# Finding a target Young's modulus among crystals of space group P-6

The task is to find, among 11 crystals of space group P-6, a crystal with a Young's modulus of 56.4 GPa, within 10.0 GPa. We calculate the Young's modulus for one candidate after another, with PBEsol in the unnamed plane-wave code. The following table gives the mean nearest-neighbour distance for each candidate, as obtained in earlier calculations.

| candidate | mean nearest-neighbour distance (Å) |
|---|---|
| HfTaVN3 | 2.0924 |
| Ba3Na3BiP2 | 3.1558 |
| TaReMoP3 | 2.4437 |
| Ta2WN3 | 2.0644 |
| TaNbVN3 | 2.0491 |
| ZrTaVN3 | 2.0947 |
| Zr5TiO6 | 2.1545 |
| Ta2MoN3 | 2.0595 |
| TaNbC2 | 2.1524 |
| Ta2NbN3 | 2.0726 |
| Ca3Ag3As2P | 2.7524 |

To choose among the candidates, we use a trend seen in earlier results for crystals of space group P-6: those with a larger mean nearest-neighbour distance mostly show a lower Young's modulus.

We begin with Ca3Ag3As2P, which gives 110.1 GPa. We are above the target, and a crystal with a larger mean nearest-neighbour distance comes next: Ba3Na3BiP2, at 3.1558 Å. Its result is 49.6 GPa. This crystal is the one we were looking for, so the search ends here.